The mean nearest-neighbour distance of MnRuP2 (P2_1/m) as a function of biaxial strain in the (100) plane

At which biaxial strain in the (100) plane does MnRuP2 (P2_1/m) have a mean nearest-neighbour distance of 2.2726 Å, within 0.0010 Å? Calculations with rev-vdW-DF2 in VASP provide the answer. The calculations can only be run at the following settings: -4.5, -3, -1.5 and 0 %.

The search begins at 0 %, where the value is 2.2921 Å. As stretching a crystal usually moves its atoms apart, and the present value is too high, the search moves towards −3 %. With this setting we obtain 2.2821 Å. A linear estimate based on the last two runs places the target at roughly −5.8 %. At −4.5 %, the closest setting we can use, the result is 2.2723 Å. This is within the tolerance of the target, so the search ends here.